For HfS2 (CdI2 type), the question was at which pressure its lattice parameter c would equal 5.4243 Å, within 0.0200 Å. It was answered with optB88-vdW calculations run in CP2K. Only 0, 2, 4 and 8 GPa were available as settings for the runs.

The first run, at 0 GPa, gave 5.8310 Å.

The last value was too high. The next setting, 4 GPa, was taken from the side indicated by the fact that pressure usually shortens the lattice parameters, and the run gave 5.5542 Å.

The last step went the right way but not far enough, so the next run was at 8 GPa, further on. It gave 5.4138 Å.

This met the target within the tolerance. In all, three runs were made.

Between the runs, interpolation gave about 7.70 GPa as the setting for exactly 5.4243 Å.